The target is a band gap of 1.225 eV for InP (zinc blende), with a tolerance of 0.010 eV. We vary the shear strain between [001] and [110] and calculate each setting with HSEsol in the unnamed plane-wave code. For this question the available settings are 0, +1.8, +3.6 and +5.4 %. Intermediate values cannot be run.

At 0 %, the first calculation gives 1.458 eV. Because the first run already sat at the end of the range and came out too high, every remaining setting lies on one side of it. We therefore continued with +1.8 % and obtained 1.390 eV. From the last two runs, a linear estimate gives about +6.2 %. At +5.4 %, the nearest available setting, the result is 1.220 eV. This is within the tolerance, so the search ends here.